Using MACE-MPA-0 in MACE, candidates from 12 germanium-doped crystals that contain silicon are calculated one after the other until one has a change in volume per atom within 0.030 % of 0.856 %.

Known distances to the site's neighbours of the candidates, taken from earlier calculations:

```
candidate	crystal structure	defect	mean distance to neighbours (Å)
CoNi3Si4	Pm	Ge-doped, cell of 32 atoms	2.4638
MgZnSi2O6	R3	Ge-doped, cell of 40 atoms	1.9107
Co3NiSi8	Pm-3m	Ge-doped, cell of 24 atoms	2.3728
AlCo2Si2	P-3m1	Ge-doped, cell of 45 atoms	2.3675
ZrHfSi2	P2_1/m	Ge-doped, cell of 32 atoms	2.7338
TiTaNbSi6	P2	Ge-doped, cell of 36 atoms	2.7121
V6Ni16Si7	Fm-3m	Ge-doped, cell of 29 atoms	2.2767
Si2N2O	Cmc2_1	Ge-doped, cell of 30 atoms	1.8154
W3MoSi8	P2/m	Ge-doped, cell of 24 atoms	2.6516
Ti3WSi8	Amm2	Ge-doped, cell of 36 atoms	2.5336
TiNiSi4	R-3m	Ge-doped, cell of 24 atoms	2.5516
ZnCu2SiS4	Pmn2_1	Ge-doped, cell of 32 atoms	2.2681
```

Among germanium-doped crystals that contain silicon, a larger distance to the site's neighbours has mostly gone with a smaller change in volume per atom in earlier results, so the choice is made with that in mind.

1. A first calculation on Ge-doped ZrHfSi2 returns 0.459 %.
2. Below target, so the next pick is Ge-doped CoNi3Si4, whose distance to the site's neighbours, 2.4638 Å, is smaller. Result: 0.855 %.

After two runs, Ge-doped CoNi3Si4 hits the target of 0.856 % with 0.855 %.